### Search for the pressure at which Zr3Al3C5 (P6_3/mmc) reaches a target lattice parameter c

At which pressure does the lattice parameter c of Zr3Al3C5 (P6_3/mmc) reach 27.5930 Å, within 0.0200 Å? Calculations with PET-OMat-S in UPET answer this. The settings open to calculation are 0, 1.5, 3, 4.5 and 6 GPa, and no others.

The first run, at 6 GPa, gives 27.4355 Å. The current value is too low. It is known that pressure usually shortens the lattice parameters. The next setting is therefore 3 GPa, giving 27.5845 Å. The result is within the tolerance, and the search stops.